### Finding the strain along [100] under uniaxial stress that gives Cu2SiS3 (Cmc2_1) a set uniaxial stress

We look for the strain along [100] under uniaxial stress that brings the uniaxial stress of Cu2SiS3 (Cmc2_1) to 1.091 GPa, to within 0.200 GPa, with PBEsol calculations run in the unnamed plane-wave code. You can run the calculation at -2, -1, +1 and +2 %, but at no other setting.

A first calculation at -1 % yields -1.087 GPa.

The current result is too low. Because more stretching needs more tensile stress, the step goes to +1 %. It gives 1.094 GPa. That meets the target 1.091 GPa within the tolerance. Search complete after two runs.